**Selection by maximum zone-centre phonon frequency without LO shift among crystals that contain potassium**

PBE calculations in GPAW are used to identify, among 9 crystals that contain potassium, a crystal whose maximum zone-centre phonon frequency without LO shift equals 770.8 cm⁻¹ within 20.0 cm⁻¹. One candidate is calculated at a time. For each candidate, the mean nearest-neighbour distance obtained in earlier calculations is summarised in the table below.

| candidate | mean nearest-neighbour distance (Å) |
|---|---|
| K3BrCl2 (P-6m2) | 3.2202 |
| KNbO3 (P4mm) | 2.0871 |
| K2Sn2SbP (P3m1) | 3.0070 |
| KNa2SbBr6 (P4/m) | 2.9438 |
| K2PtBr4 (P4/mmm) | 2.7548 |
| KLiCu2Te2 (P-3m1) | 2.8184 |
| KYC4 (C2/m) | 1.7644 |
| KLaTi2O6 (I-42m) | 2.1045 |
| KPS3 (C2/m) | 2.2969 |

The choice of candidates is guided by earlier results for crystals that contain potassium, in which those with a larger mean nearest-neighbour distance mostly show a lower maximum zone-centre phonon frequency without LO shift. Calculation of the first candidate, K3BrCl2, gives 178.6 cm⁻¹. A smaller mean nearest-neighbour distance is sought next because the value is too low, and K2PtBr4, with a mean nearest-neighbour distance of 2.7548 Å, gives 220.7 cm⁻¹. As the result is too low, KPS3 is calculated next, its mean nearest-neighbour distance of 2.2969 Å being smaller. It yields 640.2 cm⁻¹. From a straight line through the two most recent results, a mean nearest-neighbour distance of about 2.1543 Å is expected to meet the target. KLaTi2O6 (2.1045 Å) comes closest among those left and gives 773.0 cm⁻¹. The target of 770.8 cm⁻¹ is thus met by this crystal, and no further candidates were examined.